The task was to find, by calculation with PBEsol in VASP, the biaxial strain in the (001) plane at which Al2InN3 (Cc) has a minimum direct gap of 2.25 eV within 0.01 eV. Keep in mind that we can run it at -2.25, -1.5, -0.75 and 0 %, and at no other setting.

The first run, at 0 %, gave 2.03 eV. The first run was at one end of the available settings, and its result came out too low. That leaves only the settings on one side, so the next run used -1.5 %, which gives 2.19 eV.

A linear estimate from the last two runs gives about -2.06 %. The next run was therefore at -2.25 %, the nearest available setting, with a result of 2.25 eV. This result is close enough to 2.25 eV, so no further runs are needed. The search took three runs in total.